At which biaxial strain in the (010) plane does the volume per atom of TiTaNbN3 (Imm2) reach 10.564 Å³, within 0.030 Å³? This was determined with LDA calculations in SIESTA 5.4.2. Runs are restricted to 0, +1.2, +2.4 and +3.6 %.

A value of 9.988 Å³ is obtained in the first run, at 0 %.

Because stretching a crystal usually gives it more volume, a result that is too low points to +1.2 % as the next setting. That run gives 10.187 Å³.

A straight line through the last two runs reaches the target at about +3.5 %. The nearest available setting is +3.6 %, which gives 10.575 Å³.

Since this is within the tolerance, no further runs are needed, and the search is complete after three runs.